### Solving for strain along [010] under uniaxial stress at a prescribed minimum direct gap of GeS (Pnma)

Target: a minimum direct gap of 1.17 eV within 0.01 eV for GeS (Pnma). Variable: strain along [010] under uniaxial stress. Calculations: LDA, GPAW. Before these calculations, the structures had been relaxed with rev-vdW-DF2. The admissible settings are -2, -1, 0, +1 and +2 %, and no others.

The first run is at 0 % and gives 1.08 eV. The result falls short of the target. To find the direction, a second run is made at -1 %, giving 1.06 eV. The step moved away from the target. Reversing, to +2 %, gives 1.19 eV. The target lies between the results at 0 % and +2 %, so +1 %, between them, is next. It gives 1.13 eV. Search ended without a match. Adjacent settings +1 % and +2 % bracket 1.17 eV, yet neither is within the tolerance. The nearer result is that of +2 %, 1.19 eV. By linear interpolation, the target would be reached at about +1.7 %.

The following table gives every run above, in chronological order.

```json
[
  {"strain (%)": 0, "minimum direct gap (eV)": 1.08},
  {"strain (%)": -1, "minimum direct gap (eV)": 1.06},
  {"strain (%)": 2, "minimum direct gap (eV)": 1.19},
  {"strain (%)": 1, "minimum direct gap (eV)": 1.13}
]
```